Biaxial strain in the (001) plane as a control parameter for the minimum direct gap of Sr2Pb2SO3 (Fmm2)

Calculations at the r2SCAN+rVV10 level with VASP were used to find the biaxial strain in the (001) plane for which the minimum direct gap of Sr2Pb2SO3 (Fmm2) equals 1.15 eV to within 0.02 eV. The structures used here were obtained from a preceding relaxation with rev-vdW-DF2. Only the settings -1.6, -0.8, 0, +0.8 and +1.6 % could be sampled in the calculations.

The first calculation, performed at +0.8 %, yielded 0.76 eV. As the result fell short of the target and one run does not indicate the direction, a second calculation was performed at -0.8 %, yielding 0.98 eV.

The target is reached at about -2.04 % according to a straight line through the last two results. At -1.6 %, the closest available setting, 1.16 eV was found. The deviation from the target of 1.15 eV is smaller than the tolerance, and the search was stopped at this point.